I wanted to find the pressure at which Cd2Si2P3I3 (Cm) has a density of 5.588 g/cm³, give or take 0.030 g/cm³, and used LDA in CP2K 2026.2 to get there. For this I'm restricted to runs at 0, 1, 2 and 4 GPa.

I started at 0 GPa and got 5.275 g/cm³. The current value is too low. I went to 1 GPa because pressure raises the density, and that run returned 5.450 g/cm³. Linearly, the last two runs point to about 1.8 GPa. I used 2 GPa, the nearest available setting, which comes out at 5.590 g/cm³. That meets the target within the tolerance, after three runs.